At which pressure does the lattice parameter a of Li2HfF6 (P-31m) reach 4.756 Å within 0.010 Å? Determined by calculations with PET-OMAD-S in UPET. Only the settings 0, 3, 6 and 9 GPa are available for runs.

The first run, at 3 GPa, gives 4.877 Å.

9 GPa comes next, because the value is too high and pressure usually shortens the lattice parameters. It yields 4.758 Å.

That matches 4.756 Å within tolerance, and the search stops here, after two runs.